Worked example: the pressure at which LiLaCdP2 (Pmmm) reaches a given lattice parameter a

For LiLaCdP2 (Pmmm) we seek the pressure that brings its lattice parameter a to 3.9563 Å, allowing a tolerance of 0.0090 Å. The calculations are run with PBE in SIESTA. Only the settings 0, 2.5, 5 and 10 GPa can be computed. Intermediate values are not available.

At 0 GPa the calculation gives 4.0516 Å. It is known that pressure usually shortens the lattice parameters. With the present result too high, that points us towards 2.5 GPa, and the calculation there gives 3.9981 Å. Drawing a straight line through the two most recent results, we expect the target near 4.5 GPa. We therefore run at 5 GPa, the closest setting to hand, and obtain 3.9535 Å. We are within the tolerance, so the search is complete.

For reference, the following table gathers every run made in this exercise, in the order performed.

```
pressure (GPa),a (Å)
0,4.0516
2.5,3.9981
5,3.9535
```